**Selection by mean nearest-neighbour distance within a set of crystals that contain sulfur**

This search covers 14 crystals that contain sulfur. The target is a mean nearest-neighbour distance of 1.9609 Å, within 0.0300 Å. MACE-MPA-0 calculations in MACE 0.3.16 are run for one candidate at a time. For every candidate, the mean atomic mass is known in advance. It is listed below.

```
candidate	mean atomic mass (u)
Al4C2SO (Pm)	22.5
Zn3HgSe2S2 (P3m1)	77.3
CaSnSO2 (P4/mmm)	44.6
Cd2SeS (Pmmn)	84.0
SnSb2Te2S2 (I-4m2)	97.4
Ba2SO (Pmma)	80.7
SiGeS4 (P2_1)	38.2
Zr2HfPb3S9 (P3m1)	84.7
Hg3Te2S (I-4m2)	148.2
Ta3Fe3S8 (R-3m)	69.1
Ba2GeTeSe2S (Pm)	95.0
AlGaAg2S4 (I-42m)	55.1
Cd4TeS3 (R-3m)	84.2
ScAgSO (P3m1)	50.2
```

For crystals that contain sulfur, earlier results link the mean atomic mass and the mean nearest-neighbour distance. Where the mean atomic mass is higher, the mean nearest-neighbour distance is mostly larger. This guides the selection.

The search begins with Zr2HfPb3S9, which gives a mean nearest-neighbour distance of 2.5800 Å. This is too high. A crystal with a lower mean atomic mass is next: Al4C2SO, with 22.5 u. It gives 1.9594 Å. This crystal fulfils the target of 1.9609 Å. The search is complete.